The question is which pressure brings the minimum direct gap of AlB5N6 (Cm) to 5.497 eV, with a tolerance of 0.005 eV. It is answered with LDA calculations in GPAW. The available settings are limited to 0, 4, 8 and 16 GPa.

The first run, at 0 GPa, gives 5.471 eV. Starting from an extreme setting gave a value that is too low. That leaves settings on one side only, and the next run, with 8 GPa, gives 5.523 eV. From a straight line through the two latest points, the target lies at about 4.0 GPa. At 4 GPa, the nearest setting, the result is 5.497 eV. This meets the target within the tolerance. The search ends after three runs.